This entry searches 10 crystals of space group P-4m2 for one with a maximum zone-centre phonon frequency without LO shift of 884 cm⁻¹, within 10 cm⁻¹. Candidates are calculated one by one with PBEsol in ABINIT. Bulk modulus for each candidate, from earlier calculations:

```
candidate   bulk modulus (GPa)
Ga2SbP                      65
Ga2SbAs                     59
Al2Ga3InP6                  82
ScInN2                     141
InBN2                      219
Si5Sn3                      68
YGaN2                      137
Ga3InSb4                    49
GaAlP2                      87
MgHgS2                      59
```

For crystals of space group P-4m2, bulk modulus and maximum zone-centre phonon frequency without LO shift mostly rise together: a higher bulk modulus, a higher maximum zone-centre phonon frequency without LO shift. This guides which candidate comes next.

1. The search starts with Ga2SbAs. The result is 238 cm⁻¹.
2. The result is below the target. ScInN2 has a higher bulk modulus (141 GPa) and is tried next. It gives 589 cm⁻¹.
3. A straight line through the last two results puts the target at a bulk modulus of about 210 GPa. Of the candidates left, InBN2 comes nearest, with 219 GPa. It gives 880 cm⁻¹.

This is the crystal searched for. The search ends.